**Adjusting the biaxial strain in the (0001) plane to obtain a chosen refractive index at 193 nm for Ba2BiSbO6 (R-3)**

To find out at which biaxial strain in the (0001) plane the refractive index at 193 nm of Ba2BiSbO6 (R-3) equals 2.275 to within 0.008, a series of PBEsol calculations was run in VASP 6.6.1. Only the settings -1, -0.5, 0, +0.5 and +1 % were available for the runs.

A first run was made at 0 % and gave 2.213. Because the value is too low and the direction is not yet known, the next run was made at +0.5 %, and it gives 2.171.

The previous step went the wrong way, and so the next run at −1 %, on the other side, gives 2.280. That is within the tolerance, so this run concluded the search. From interpolation between the runs, the setting that gives exactly 2.275 is about −0.925 %.